Locating a target refractive index among crystals that contain lanthanum

The search is for a crystal among 9 crystals that contain lanthanum whose refractive index is 2.490, within 0.003. Candidates are calculated one at a time with r2SCAN in the unnamed plane-wave code. Earlier calculations give the band gap of each candidate, as listed below.

| candidate | band gap (eV) |
|---|---|
| CaLa2SiO6 (R-3) | 4.72 |
| LaCuO2 (R-3m) | 2.74 |
| La2MgGeO6 (R-3) | 4.88 |
| LaClO (P4/nmm) | 4.57 |
| LaCuO2 (P6_3/mmc) | 2.75 |
| La2HSeSF (P-6m2) | 2.30 |
| Sr2LaNbO6 (Fm-3m) | 3.62 |
| La3NbO7 (Pnma) | 3.46 |
| La2AlInO6 (R-3) | 4.91 |

Previous results for crystals that contain lanthanum show band gap and refractive index mostly moving in opposite directions, those with a larger band gap having a lower refractive index. This guides the selection. First, Sr2LaNbO6 is calculated. Its refractive index comes out as 2.057. This is too low, so a crystal with a smaller band gap comes next: La2HSeSF, with a band gap of 2.30 eV. It gives 2.489. This crystal is therefore the one sought, and the search ends.